We determine the thickness of a film with (311) faces at which V (bcc) has a mean nearest-neighbour distance of 2.4074 Å. The tolerance is 0.0100 Å. Calculations use MEAM as implemented in LAMMPS 22 Jul 2025. Calculations are available only at 4.1, 5, 5.9 and 6.8 Å.

Our first run uses 5 Å and returns 2.2689 Å. This value is too low. One run does not show the direction, so we try 6.8 Å. It gives 2.4143 Å. At 6.8 Å, we obtain 2.4143 Å. This satisfies the target of 2.4074 Å.